Finding the shear strain between [0001] and [1-100] that gives TaMoCN (P3m1) a chosen mean nearest-neighbour distance

This search looks for the shear strain between [0001] and [1-100] that gives TaMoCN (P3m1) a mean nearest-neighbour distance of 2.196 Å, to within 0.001 Å. Each run is a PBE calculation in SIESTA. Calculations are available only at 0, +1.2, +2.4 and +3.6 %.

The search starts at 0 %. This gives 2.203 Å.

A result that is too high at an extreme setting leaves settings on one side only. The search therefore continued with +2.4 %. This run gave 2.187 Å.

By a linear estimate, the target lies at about +1.0 %. The run is made at +1.2 %, the nearest possible setting. It yields 2.195 Å.

The value is within the tolerance of the target, so the search stopped.